**Target ionisation energy search in sheets that contain iodine**

This search goes through 13 sheets that contain iodine, calculating the ionisation energy of each in turn with r2SCAN+D3(BJ) in GPAW 26.7.0, until one reaches 6.68 eV within 0.02 eV.

The band gap of each candidate is known from earlier calculations, as listed below.

```
candidate	form	band gap (eV)
BiI3	2 layers	2.8
Mg3ICl5	2 layers	5.7
HgI2	5 layers	1.7
MgI2	4 layers	4.3
YSbI6	single layer	3.0
ZnI2	3 layers	3.1
LiAuI4	2 layers	0.9
MgZnI4	2 layers	2.5
CdI2	2 layers	2.8
Cd2I3Cl	3 layers	2.5
BiIO	single layer	1.9
GeI2	single layer	2.4
ZrIN	single layer	1.8
```

For sheets that contain iodine, a larger band gap has mostly gone with a higher ionisation energy in earlier results. The choice is guided by that.

First up: Mg3ICl5, with an ionisation energy of 7.52 eV. Since the result exceeds the target, BiI3 follows, with a smaller band gap of 2.8 eV, and yields 6.68 eV. This is the crystal that was looked for. It meets 6.68 eV, and the search needed two runs.